### Which of the crystals of space group I4_1/amd meets a set mean nearest-neighbour distance

The target was a mean nearest-neighbour distance of 2.6097 Å, within 0.0200 Å, among 8 crystals of space group I4_1/amd. Calculations used SevenNet-l3i5 in SevenNet, one candidate at a time.

For all candidates, the mean atomic mass was known beforehand:

| candidate | mean atomic mass (u) |
|---|---|
| YPO4 | 30.65 |
| YGaN2 | 46.66 |
| Ta2N | 125.30 |
| YAlN2 | 35.98 |
| CoNiSi4 | 38.33 |
| GaAuTe2 | 130.47 |
| SrSi2 | 47.93 |
| YInN2 | 57.94 |

The search drew on earlier results for crystals of space group I4_1/amd, in which a higher mean atomic mass mostly coincided with a larger mean nearest-neighbour distance.

First, CoNiSi4 was calculated. Its mean nearest-neighbour distance came out as 2.3228 Å. The result lay below the target. The next candidate, SrSi2, had a higher mean atomic mass (47.93 u) and gave 2.6110 Å. It matched 2.6097 Å within the tolerance, which identified it as the crystal looked for. The search took two runs.